# Finding the biaxial strain in the (0001) plane at which Hf3Al3C5 (P6_3/mmc) reaches a given in-plane stress

Using PET-OMAD-S in UPET, we search for the biaxial strain in the (0001) plane at which the in-plane stress of Hf3Al3C5 (P6_3/mmc) lies within 0.500 GPa of −2.432 GPa. Only the settings -1, -0.5, +0.5 and +1 % are open to calculation, so the search proceeds over this list alone.

A first calculation at −1 % yields −4.880 GPa. So far the value is too low. Since more stretching needs more tensile stress, the next setting should lie on the side that corrects this, and we therefore try −0.5 %, which gives −2.411 GPa. Since this is close enough to the target of −2.432 GPa, no further runs are needed. By interpolation between the runs, the exact target of −2.432 GPa corresponds to about −0.504 %.